It is to be found which of 16 crystals that contain magnesium reaches an effective hole mass of 1.34 mₑ to within 0.06 mₑ. For this, PBEsol calculations in VASP are run on one candidate at a time. The following table lists the band gap of the candidates, taken from earlier calculations.

```
candidate           band gap (eV)
CaMgTi2O6 (Imm2)             2.38
MgSc4ZnSe8 (F-43m)           0.42
Mg2Te3O8 (C2/c)              3.35
Mg4CdO5 (Immm)               2.26
MgZnCd2Te3Se (P1)            1.04
Mg2GaAgSe4 (I-42m)           1.34
MgAg2SnS4 (I-4)              0.69
MgCd2S3 (I-4m2)              1.64
SrMgO2 (Pnma)                3.02
MgZnO2 (Ima2)                1.74
MgTiAlInN4 (P3m1)            0.38
MgCr2O4 (I4_1/amd)           1.37
Mg2AsN3 (Cmc2_1)             2.57
Mg3ZnSe4 (P3m1)              1.87
Mg3Zn3TeSe3S2 (Pm)           1.10
MgZn3Se4 (Cc)                1.50
```

In choosing candidates, use is made of earlier results for crystals that contain magnesium, in which a larger effective hole mass was mostly found where the band gap was larger.

1. A first calculation was made for CaMgTi2O6, giving 0.96 mₑ.
2. Since the result was too low, SrMgO2 was chosen next for its larger band gap of 3.02 eV. A value of 0.99 mₑ was obtained.
3. The value is too low. The search moves to a larger band gap. For Mg2Te3O8, with 3.35 eV, the result is 1.38 mₑ.

This crystal is therefore taken to be the one sought, and the search is concluded after three runs.